**Search for a target band gap in a set of crystals that contain strontium**

This brief records a search among 11 crystals that contain strontium for a band gap of 3.4 eV (tolerance 0.2 eV). Each candidate is calculated in turn with VASP at the rSCAN level. The table below lists the formation energy of each candidate, taken from previous calculations.

| candidate | structure | formation energy (eV/atom) |
|---|---|---|
| Sr2ScNbO6 | Pmm2 | -3.404 |
| BaSrHf2O6 | Fm-3m | -3.742 |
| Ba4SrO5 | I4/m | -2.826 |
| Sr2HfSnO6 | I4/m | -3.150 |
| Sr2TiNbO6 | P4/mmm | -3.274 |
| BaSrHf2O6 | Amm2 | -3.745 |
| Sr2TiSnO6 | Fm-3m | -3.006 |
| BaSrZr2O6 | Fm-3m | -3.625 |
| SrSi2Ge2 | P-3m1 | -0.120 |
| KSr2AsI2 | P-6m2 | -1.648 |
| Sr2NbSnO6 | P4/mmm | -2.749 |

In earlier results for crystals that contain strontium, the formation energy and the band gap mostly move in opposite directions, so that a higher formation energy tends to accompany a smaller band gap. This informs the choice of candidate.

The first result, for Sr2HfSnO6, is 5.0 eV. The value lies above the target. Moving to a higher formation energy, the next choice is Sr2NbSnO6 (formation energy: -2.749 eV/atom), with the result 0.0 eV. From the last two results, a straight line indicates a formation energy of roughly -3.022 eV/atom. Sr2TiSnO6, whose formation energy of -3.006 eV/atom is nearest among those left, gives 3.5 eV. Since the value is sufficiently close to the target of 3.4 eV, this is the crystal that was being looked for. The search required three runs.